The density of V3Si (Pm-3n) depends on the biaxial strain in the (111) plane. We look for the biaxial strain in the (111) plane at which it equals 6.17 g/cm³, within 0.01 g/cm³. All runs use AM05 in VASP. The calculations are limited to the settings -3, -2, -1 and 0 %.

Step 1: run at 0 %. The value is 5.98 g/cm³. The value so far is too low. We know that stretching a crystal usually lowers its density. This tells us which side to search. The next setting is -1 %, and it gives 6.03 g/cm³.

We draw a straight line through the last two results. It meets the target near -3.8 %. We run at -3 %, the closest setting, and get 6.17 g/cm³. The result at -3 %, 6.17 g/cm³, is close enough to 6.17 g/cm³. We stop after three runs.